Which of 11 films that contain iodine has an ionisation energy of 6.38 eV, within 0.10 eV? The ionisation energy is calculated for one candidate at a time with HSE06@PBE in GPAW. The structures used here are not relaxed with the same method. They were relaxed earlier with PBEsol.

Before choosing, we collect what is already known. Earlier calculations provide the band gap for each candidate:

```
candidate,crystal structure,film,band gap (eV)
KInI2(010),–,"12 Å, K at the surface",1.8
Cs2RbI3(110),I4/mmm,15.1 Å,4.8
Ba3ICl5(10-10),–,"14 Å, I at the surface",4.6
Li3Ag2I5(001),–,"15 Å, Ag at the surface",1.9
CsI(001),rock salt,11.5 Å,4.9
PtI2(010),P2_1/c,12.8 Å,1.0
Rb3I2Br(110),P4/mmm,6.0 Å,4.3
KI(001),rock salt,7.0 Å,5.0
Ag2IBr(11-20),R3m,4.5 Å,3.2
LiI(001),rock salt,11.8 Å,5.2
BaSrPI(11-20),R3m,4.6 Å,2.0
```

Among films that contain iodine, a larger band gap mostly goes with a higher ionisation energy, as earlier results show. We use this to choose among the candidates.

The first calculation is for CsI(001) and gives 6.12 eV. Too low. Following the rule of thumb, we pick LiI(001), with a larger band gap of 5.2 eV. The result is 6.61 eV. From the last two results, a straight line points to a band gap near 5.1 eV. KI(001) is nearest among those left, with 5.0 eV, and gives 6.45 eV. This matches the target of 6.38 eV within the tolerance, so this crystal is the one we are looking for.